Which of these 12 crystals that contain aluminium has a band gap of 4.01 eV, within 0.20 eV? To answer that, the candidates were calculated one at a time with LDA in VASP. Before these calculations, the structures were relaxed with PBEsol, which is a different method from the one used for the values here.

The table below gives the mean atomic mass of each candidate, which was known in advance.

```
candidate             mean atomic mass (u)
Al2Ga3P5 (R3m)                        41.8
AlGaAsP (P3m1)                        50.7
InAlN2 (P3m1)                         42.5
Al2In3N5 (Imm2)                       46.8
TaAl3 (I4/mmm)                        65.5
LiAlO2 (P4_12_12)                     16.5
AlGa2InS6 (R3)                        47.4
Al2Cu (antifluorite)                  39.2
AlGaO3 (R-3)                          28.9
AlGa3As3N (Pm)                        59.4
AlMo4S8 (F-43m)                       51.3
AlInO3 (R3c)                          38.0
```

A helpful pattern from earlier work on crystals that contain aluminium is that those with a higher mean atomic mass mostly have a smaller band gap. We can use that to decide which candidate to try.

The search begins with Al2In3N5. Its band gap is 0.76 eV. That is too low, so the next candidate should have a lower mean atomic mass: LiAlO2, with a mean atomic mass of 16.5 u. It gives 4.64 eV. That is too high, so the next candidate should have a higher mean atomic mass: AlGaO3, with a mean atomic mass of 28.9 u. It gives 4.05 eV. This crystal is the answer, since its result is within the tolerance of the target.